**Reaching a target volume per atom in ZrHfAs4 (Pmn2_1) by adjusting the biaxial strain in the (100) plane**

The target is a volume per atom of 17.78 Å³ for ZrHfAs4 (Pmn2_1), with a tolerance of 0.07 Å³. Runs with LDA in Quantum ESPRESSO are made at different values of the biaxial strain in the (100) plane until it is met. No settings other than -3, -1.5, 0, +1.5 and +3 % can be run.

At 0 %, the first calculation gives 18.12 Å³. The value so far is too high. It is known that stretching a crystal usually gives it more volume. The next run therefore uses -3 %, which gives 17.50 Å³. A linear estimate based on the two most recent runs gives about -1.6 %. The nearest setting available is -1.5 %, and the result there is 17.80 Å³. This meets the target of 17.78 Å³ within the tolerance. Three runs were needed in total.